# Determination of the biaxial strain in the (0001) plane at which MgGeN2 (R-3m) attains a specified volume per atom

The aim is a volume per atom of 9.30 Å³ (tolerance 0.03 Å³) for MgGeN2 (R-3m), to be reached by adjusting the biaxial strain in the (0001) plane. All runs are carried out with the unnamed code at the PBEsol level. Only the settings -2, -1, 0, +1 and +2 % can be used for runs.

The first run, at 0 %, gives 9.46 Å³.

The current value being too high, the next setting is taken on the side indicated by the fact that stretching a crystal usually gives it more volume. At −1 %, 9.30 Å³ is found.

Agreement with the target within the tolerance is reached, and the search is closed, two runs having been made.